# Strain along [111] under uniaxial stress and the volume per atom of MnAu2Sn (Heusler)

At which strain along [111] under uniaxial stress does the volume per atom of MnAu2Sn (Heusler) reach 17.895 Å³, within 0.007 Å³? Calculations with PBEsol in VASP answer this. The available settings are -1.5, -0.75, 0, +0.75 and +1.5 %. No others can be used.

The search begins at 0 %, with a result of 17.932 Å³. A value that is too high calls for a change of setting. Since stretching a crystal usually gives it more volume, the change went toward -0.75 %. This gave 17.897 Å³. This is within the tolerance, and the search ends.